The task was to find a crystal with a band gap of 1.8 eV, within 0.1 eV, among 12 crystals of space group I-4m2 that contain sulfur. Calculations used PBEsol+D3 in SIESTA, one crystal after another.

Each candidate came with a known mean atomic mass, shown below.

| candidate | mean atomic mass (u) |
|---|---|
| Cd5TeSe2S2 | 91.2 |
| MgCd2S3 | 57.6 |
| Cd3Te2S | 104.1 |
| Zn2HgSe2S | 86.9 |
| Cd2HgS3 | 86.9 |
| Mg3Te2S | 60.0 |
| Cd2PbS3 | 88.0 |
| Zn3SeS2 | 56.5 |
| Mg2HgSe2S | 73.2 |
| Cd2HgSe2S | 102.6 |
| Cd3SeS2 | 80.1 |
| Zn3Te2S | 80.6 |

The choice followed earlier results for crystals of space group I-4m2 that contain sulfur. In these, the band gap was mostly smaller where the mean atomic mass was higher.

We started with Zn2HgSe2S. It gave 0.6 eV.

Below the target. A crystal with a lower mean atomic mass was needed. We took MgCd2S3 (57.6 u), which gave 1.9 eV.

This was the crystal we were looking for. The search stopped.